# Finding the biaxial strain in the (001) plane that gives InBAsP (Pmn2_1) the right density

At what biaxial strain in the (001) plane does InBAsP (Pmn2_1) arrive at a density of 5.330 g/cm³, give or take 0.009 g/cm³? The search below answers this with PET-OMAD-S+D3(BJ) calculations in UPET 0.3.1. Runs are available at -2.4, -1.6, -0.8 and 0 % and at no other settings.

Starting at 0 %, the calculation returns 5.312 g/cm³. It is known that stretching a crystal usually lowers its density. Since the value found so far is too low, the search shifts accordingly to −1.6 %, where the result is 5.405 g/cm³. The runs at −1.6 % and 0 % fall on either side of the target, so the next one goes to −0.8 %, between them, giving 5.359 g/cm³. No available setting delivers the target of 5.330 g/cm³ within the tolerance. It lies between the results of the neighbouring settings −0.8 % and 0 %, of which 0 % is closer at 5.312 g/cm³. Drawing a straight line between those two results suggests the target would be met at around −0.31 %.